# Screening crystals of space group Cmmm by volume per atom

The task: find one of 12 crystals of space group Cmmm whose volume per atom is 17.406 Å³, within 0.400 Å³. We calculate candidates one by one with LAK in VASP 6.6.1.

The mean atomic mass needs no new calculation. The table shows it for each candidate.

| candidate | mean atomic mass (u) |
|---|---|
| Ta3Ga | 153.14 |
| TiTaSi2 | 71.25 |
| Al4Sb3As | 68.52 |
| NbMo | 94.43 |
| Ta3NbC4 | 85.47 |
| TiNbGe2 | 71.51 |
| ZrTiSi2 | 48.82 |
| TiSiO4 | 23.32 |
| TaAl3 | 65.47 |
| V4CN3 | 32.23 |
| AgMo | 101.91 |
| LaTaO4 | 63.98 |

Earlier data on crystals of space group Cmmm show a trend. Those with a higher mean atomic mass mostly also have a larger volume per atom. We let this trend guide the search.

Candidate one is V4CN3. The calculation gives 8.964 Å³. Below the target. Next comes AgMo, with a higher mean atomic mass of 101.91 u. It gives 17.387 Å³. This is the crystal we are looking for, so the search ends.